Searching crystals that contain fluorine for a chosen longitudinal speed of sound

We looked among 15 crystals that contain fluorine for one whose longitudinal speed of sound came to 4.082 km/s, within 0.100 km/s, calculating one candidate after another with PBEsol in VASP. The table below shows the volume per atom for every candidate, taken from earlier calculations.

```
candidate                 volume per atom (Å³)
CaF2 (Pnma)                               12.2
BaSrMn2F12 (R-3m)                         12.9
KSnF3 (cubic perovskite)                  20.1
Cs2InAgF6 (Fm-3m)                         18.3
K2IF (P4/mmm)                             34.5
Rb2SiF6 (Fm-3m)                           16.5
KNaGeF6 (F-43m)                           15.1
CsK3F4 (Pm-3m)                            21.2
CdF2 (fluorite)                           13.1
Al2InF9 (P-3m1)                           13.6
RbKF2 (P4/mmm)                            20.5
Cs2CdPbF6 (Fm-3m)                         19.9
Li2ClF (P4/mmm)                           12.7
Cs2NiF6 (Fm-3m)                           19.1
CdPbF4 (P4/mmm)                           14.9
```

For crystals that contain fluorine, earlier results suggested that a larger volume per atom usually meant a lower longitudinal speed of sound, so the search followed that lead.

First came K2IF, and its longitudinal speed of sound turned out to be 3.104 km/s. The value was too low, pointing to a smaller volume per atom. The next candidate, CsK3F4 with 21.2 Å³, gave 3.962 km/s. Fitting a straight line to the two latest results gave a volume per atom of about 19.3 Å³. The nearest remaining candidate, Cs2NiF6 with 19.1 Å³, yielded 2.636 km/s. Contrary to the rule of thumb, Cs2NiF6 took the value further from the target. The volume per atom alone did not decide the outcome, and the search continued. With the result too low, the next pick was BaSrMn2F12, whose volume per atom was smaller at 12.9 Å³. It gave 4.576 km/s. A straight line through the last two results put the target at a volume per atom of about 14.5 Å³. Of the remaining candidates, CdPbF4 came nearest, with 14.9 Å³, and it gave 4.126 km/s. With that result, the search had found its crystal after five runs.